Search over pressure for a target Debye temperature of TaC (rock salt)

The question here is at which pressure the Debye temperature of TaC (rock salt) comes within 0.8 K of 595.2 K. I answered it with PBEsol calculations in Quantum ESPRESSO. Only the settings 0, 2, 4, 6 and 8 GPa are open to calculation here.

The first run, at 0 GPa, gives 586.9 K.
The first run was at an extreme setting and gave a value that was too low. Only settings on one side of it remain, so I continued with 4 GPa, which gives 594.8 K.
This is within the tolerance, so I ended the search here.